Which of 12 crystals that contain tantalum has a mean nearest-neighbour distance of 1.95 Å, within 0.03 Å? To answer this, PET-MAD-S 1.6 calculations in UPET 0.3.1 were run for one candidate at a time.

The table below gives the known mean atomic mass of every candidate.

```
candidate  structure  mean atomic mass (u)
TaMo3As4       P-6m2                 96.06
HfTaN2           R3m                 96.86
TaRuCN        P4/mmm                 77.01
TiTa2VSi8         Cm                 57.12
TiTaSiGe      Pmn2_1                 82.38
ScTaH2          Pmmm                 56.98
Sc2TaNbN4       P3m1                 52.47
Sc2TaNbO8        I-4                 40.98
TaNb2Ge6        C222                 89.17
TaNbP2          Pmm2                 83.95
TaTlF8          Amm2                 53.73
Ta3NbC4       P4/mmm                 85.47
```

For crystals that contain tantalum, earlier results indicated that the mean nearest-neighbour distance was mostly larger when the mean atomic mass was higher. Candidates were picked on that basis.

The first candidate was TaRuCN, with a calculated mean nearest-neighbour distance of 2.17 Å. Too high. A lower mean atomic mass was sought, and TiTa2VSi8, at 57.12 u, gave 2.47 Å. Against expectation, TiTa2VSi8 moved the result away from the target, showing that the mean atomic mass did not account for everything. The search continued. Since the value exceeded the target, Sc2TaNbO8 was chosen for its lower mean atomic mass of 40.98 u. Its result was 1.93 Å. It matched 1.95 Å within the tolerance, which identified it as the crystal looked for. The search took three runs.